### Searching crystals that contain zinc for a target effective electron mass

Which of 12 crystals that contain zinc has an effective electron mass of 0.20 mₑ, within 0.01 mₑ? We calculate effective electron mass for one candidate at a time, at the r2SCAN level with GPAW 26.7.0.

From earlier calculations, the minimum direct gap of every candidate is already known and is given in the following table.

| candidate | minimum direct gap (eV) |
|---|---|
| Zn2SnO4 (Imma) | 1.56 |
| Zn5HgTe6 (Pm) | 1.24 |
| CaZnO2 (I4_1/amd) | 3.67 |
| MgZn4CdO6 (Cm) | 1.11 |
| ZnO (wurtzite) | 1.24 |
| ZnSiN2 (Pna2_1) | 4.21 |
| ZnCd7Se8 (P3m1) | 1.08 |
| ZnCdSi2O6 (R3) | 3.83 |
| RbZn2BO3F2 (R32) | 4.46 |
| Zn5Se2S3 (Cm) | 2.26 |
| MgZn3O4 (Pm) | 1.64 |
| Zn5Te4Se (Cm) | 1.65 |

For crystals that contain zinc, earlier results show that a larger minimum direct gap mostly goes with a larger effective electron mass. This trend guides the choice of the next candidate.

First in line is Zn2SnO4, with an effective electron mass of 0.24 mₑ. A smaller minimum direct gap is needed, and MgZn4CdO6 (1.11 eV) is calculated next, returning 0.20 mₑ. Matching the target of 0.20 mₑ, this crystal is the one sought, found after two runs.